The target is a minimum direct gap of 0.490 eV, within 0.100 eV. There are 9 crystals of space group I-4m2 that contain germanium to choose from. Each is calculated in turn with LDA in GPAW. The table below shows the mean nearest-neighbour distance for each candidate. The values come from earlier calculations.

```
candidate   mean nearest-neighbour distance (Å)
SiGe5                                      2.41
YNbSiGeS8                                  2.24
LaTaSiGeO8                                 1.79
ZrGeO4                                     1.92
YTaSiGeO8                                  1.77
LuTaSiGeO8                                 1.76
TaAlSiGeO8                                 1.73
HfGeO4                                     1.92
TiGeO4                                     1.89
```

Among crystals of space group I-4m2 that contain germanium, a larger mean nearest-neighbour distance mostly goes with a smaller minimum direct gap. This follows from earlier results and guides the search. For TiGeO4, the first candidate, the calculated minimum direct gap is 2.676 eV. Too high. A crystal with a larger mean nearest-neighbour distance is next. YNbSiGeS8 has 2.24 Å and gives 0.756 eV. This is too high, so the next candidate has a larger mean nearest-neighbour distance: SiGe5, with 2.41 Å. It gives 0.444 eV. This matches the target of 0.490 eV. The search stops with this crystal.